Searching among crystals that contain titanium for a prescribed formation energy

The question is which of 12 crystals that contain titanium has a formation energy of -3.43 eV/atom, to within 0.10 eV/atom. The formation energy is calculated for one candidate at a time with the unnamed code at the r2SCAN level.

For each candidate the volume per atom has been computed before, and the results are set out here.

| candidate | volume per atom (Å³) |
|---|---|
| Ti2SiC (Pmmn) | 13.23 |
| Ti5Ge3 (P6_3/mcm) | 16.03 |
| TiWN2 (R-3m) | 9.76 |
| TiSn3O8 (Immm) | 11.68 |
| ZrTi3O8 (P2) | 10.77 |
| TiAl2Ag (P-6m2) | 16.29 |
| KLaTi2O6 (I-42m) | 11.87 |
| Ti2SiC (Pmc2_1) | 11.81 |
| TiC (rock salt) | 10.13 |
| TiCo2Mo2Si3 (Cmcm) | 12.98 |
| HfTi2TaO8 (Pm) | 11.41 |
| Ti2Ni (P-3m1) | 14.79 |

For crystals that contain titanium, previous results indicate that the formation energy tends to be higher when the volume per atom is larger. This tendency informs which candidate is tried.

First in line is Ti5Ge3, with a calculated formation energy of -0.76 eV/atom. As the result exceeds the target, the next candidate should have a smaller volume per atom. HfTi2TaO8, with 11.41 Å³, yields -3.32 eV/atom. A linear estimate places the target at a volume per atom of about 11.21 Å³, and the remaining candidate nearest to it is ZrTi3O8, whose volume per atom is 10.77 Å³. Its result is -3.41 eV/atom. The target of -3.43 eV/atom is matched to within the tolerance, and the search among the crystals stops here.